Among 11 crystals with the Heusler structure that contain ruthenium, which one has a maximum zone-centre phonon frequency without LO shift of 185 cm⁻¹ (within 7 cm⁻¹)? We compute candidates singly with PET-OMAD-S in UPET.

The table below lists the known mean atomic mass of each candidate.

| candidate | mean atomic mass (u) |
|---|---|
| TiAlRu2 | 69 |
| Al2NiRu | 53 |
| AlRu2W | 103 |
| AlCu2Ru | 64 |
| NbAlRu2 | 81 |
| TaCuRu2 | 112 |
| RuWSi2 | 85 |
| LiCd2Ru | 83 |
| LuRu2Sn | 124 |
| Ga2IrRu | 108 |
| TaPtRu2 | 145 |

For crystals with the Heusler structure that contain ruthenium, earlier results link a higher mean atomic mass mostly to a lower maximum zone-centre phonon frequency without LO shift. We pick candidates with this in mind.

First we compute LiCd2Ru and find a maximum zone-centre phonon frequency without LO shift of 337 cm⁻¹. Too high, so we turn to a higher mean atomic mass and pick TaPtRu2 (145 u). The result is 162 cm⁻¹. That is too low, so we take a crystal with a lower mean atomic mass: TaCuRu2, with 112 u. It gives 199 cm⁻¹. A straight line through the last two results places the target at a mean atomic mass of about 124 u. Among the remaining candidates, LuRu2Sn comes nearest, with 124 u, and gives 172 cm⁻¹. We now compare the remaining candidates with the range that the search rule and the results define: a mean atomic mass between 112 u and 124 u. None of them lies inside it, and the search closes here. The nearest value so far is 172 cm⁻¹, for LuRu2Sn.